We search 11 crystals of space group P2_13 for a crystal with a maximum zone-centre phonon frequency without LO shift of 301.6 cm⁻¹, accepting deviations up to 10.0 cm⁻¹. Each candidate is calculated separately with PBEsol in Quantum ESPRESSO. The following table lists the mean nearest-neighbour distance of each candidate, as known from earlier calculations.

| candidate | mean nearest-neighbour distance (Å) |
|---|---|
| NaO3F | 1.78 |
| AlPt | 2.59 |
| RuSi | 2.38 |
| TcSi | 2.38 |
| GaPd | 2.53 |
| CoSi | 2.30 |
| AlRu | 2.45 |
| OsSi | 2.38 |
| ZrSO | 2.24 |
| GaRh | 2.51 |
| AlPd | 2.55 |

Among crystals of space group P2_13, a larger mean nearest-neighbour distance has in earlier results mostly gone together with a lower maximum zone-centre phonon frequency without LO shift. The search uses this to decide which candidate to try.

We begin with GaRh, and the calculation gives 262.3 cm⁻¹. Because the last result is too low, we move to RuSi, whose mean nearest-neighbour distance of 2.38 Å is smaller. The calculation yields 445.9 cm⁻¹. The straight line through the last two results hits the target near 2.48 Å in mean nearest-neighbour distance. Of the crystals left, AlRu is nearest, with 2.45 Å. It comes out at 406.9 cm⁻¹. The search ends here without a match. Judging from the results so far and the rule that guided the selection, the sought crystal should have a mean nearest-neighbour distance between 2.45 Å and 2.51 Å, yet none of the untried candidates falls within that interval. The closest result was that of GaRh, with 262.3 cm⁻¹.